**Finding a crystal with a given Young's modulus among crystals that contain gallium**

Using SevenNet-l3i5 in SevenNet, we look through 13 crystals that contain gallium one by one for a Young's modulus of 266 GPa, within 10 GPa. The table below lists the mean nearest-neighbour distance for each candidate, taken from earlier calculations.

```
candidate            mean nearest-neighbour distance (Å)
MgGaN (P4/nmm)                                     2.040
Al2Ga2InP5 (Imm2)                                  2.393
Al5GaPN5 (Cm)                                      1.945
GaIn3As2N2 (R3m)                                   2.280
GaAlN2 (P3m1)                                      1.922
Sc4Al3GaO12 (R3)                                   1.971
Rb8NbGaO8 (C2/m)                                   2.291
Al5GaN6 (P31m)                                     1.906
ScAlGaInS6 (R3)                                    2.457
Sc4Al2GaInN8 (Cmmm)                                2.118
AlGa3In2P6 (P3m1)                                  2.409
BaAl2Ga2 (C2/m)                                    2.842
Al10GaInN12 (C2/m)                                 2.002
```

Among crystals that contain gallium, a larger mean nearest-neighbour distance has mostly gone with a lower Young's modulus in earlier results. We use this to choose the next candidate. The first candidate is Rb8NbGaO8, and its Young's modulus comes out as 18 GPa. Since the value is too low, a crystal with a smaller mean nearest-neighbour distance comes next. That is Al5GaN6, at 1.906 Å, and it yields 280 GPa. From a straight line through the last two results, the mean nearest-neighbour distance we want is about 1.927 Å. The nearest remaining candidate is GaAlN2 (1.922 Å), giving 260 GPa. The result meets the target of 266 GPa, so this is the crystal we wanted.